## Volume per atom of LuH2 (fluorite) and the biaxial strain in the (001) plane required for a given value

This entry determines, by calculations with r2SCAN in VASP 6.6.1, the biaxial strain in the (001) plane that brings the volume per atom of LuH2 (fluorite) to 10.205 Å³ within 0.020 Å³. Calculations are available at the following settings only: -3, -2, -1 and 0 %.

A first run at 0 % gives 10.439 Å³.

Given that stretching a crystal usually gives it more volume, a value that is too high points towards -2 %. The run at that setting gives 10.208 Å³. This falls within the tolerance of the target, so the search ends.